Which share of O replaced by N gives TiNbO4 (Imm2) a lattice parameter c of 9.04 Å, within 0.02 Å? Runs with PBEsol in VASP settle it. The available settings are 0, 6.25, 12.5 and 25 %, and no others can be run.

A run at 25 % yields 8.72 Å.

Starting at the extreme setting left a value that is too low. Every remaining setting lies on one side. The next run uses 12.5 % and gives 8.88 Å.

A straight line through the last two runs reaches the target at about 0.0 %. The nearest available setting is 0 %, which gives 9.04 Å.

This meets the target of 9.04 Å within the tolerance, and the search ends after three runs.